## Target volume per atom of BaSi2 (P-3m1) and the corresponding pressure

At what pressure does BaSi2 (P-3m1) have a volume per atom of 24.147 Å³, within 0.080 Å³? This is determined by calculation, using PET-OMAD-S in UPET. Runs are limited to 0, 1, 2 and 4 GPa, and no intermediate settings are available.

At 0 GPa the result is 24.581 Å³. It is known that pressure lowers the volume per atom. As the present value is too high, the next run uses 2 GPa, which returns 23.687 Å³. Drawing a straight line through the two most recent results puts the target near 1.0 GPa. At 1 GPa, the closest available setting, the result is 24.111 Å³. This meets the target of 24.147 Å³ within tolerance. The search is complete after three runs.